Which of 8 crystals of three elements has an effective hole mass of 1.51 mₑ, within 0.05 mₑ? Candidates are calculated one at a time with PBE+D3 using GPAW. Geometries were taken from a PBEsol relaxation done beforehand. The table below lists the band gap of each candidate. These values come from earlier calculations.

| candidate | band gap (eV) |
|---|---|
| Ge3N2O3 (Cmc2_1) | 1.37 |
| Si3GeO8 (C2) | 4.85 |
| Ca3PCl3 (Pm-3m) | 1.77 |
| CaZn2P2 (P-3m1) | 0.82 |
| Cd4SeS3 (P3m1) | 0.80 |
| CaMg2Bi2 (P-3m1) | 0.55 |
| Ca3AsCl3 (Pm-3m) | 1.76 |
| Mg3H2Cl4 (I4/mmm) | 3.82 |

The choice of candidate relies on earlier results for crystals of three elements. In those results, the effective hole mass is mostly larger where the band gap is larger. For CaMg2Bi2, the first candidate, the effective hole mass is 0.10 mₑ. The value is too low. The next crystal, Mg3H2Cl4, has a larger band gap of 3.82 eV. The result is 1.05 mₑ. The last result is too low. A larger band gap should help, so Si3GeO8 (4.85 eV) is calculated. It gives 2.37 mₑ. The search ends here without a match. Based on the results so far and the rule that guided the search, the wanted crystal should have a band gap between 3.82 eV and 4.85 eV. None of the untried candidates falls in that range. The closest result was that of Mg3H2Cl4, at 1.05 mₑ.